We want the biaxial strain in the (111) plane at which the in-plane stress of SrH2 (fluorite) reaches −2.2 GPa, within 0.2 GPa. PBEsol calculations in VASP answer this. We restrict the search to the settings we can compute, which are -2.4, -1.2, +1.2 and +2.4 %.

We start at +2.4 %. The result is 1.8 GPa. Here more stretching needs more tensile stress. Our result is too high, so +1.2 % is the sensible next step. It yields 0.9 GPa. The linear estimate from the last two runs is about −2.9 %. The nearest setting we can use is −2.4 %. The result is −2.1 GPa. This lies within the tolerance of the target, so the search ends.

Here are all the runs in order.

\begin{tabular}{lr}
\hline
strain (\%) & in-plane stress (GPa) \\
\hline
2.4 & 1.8 \\
1.2 & 0.9 \\
-2.4 & -2.1 \\
\hline
\end{tabular}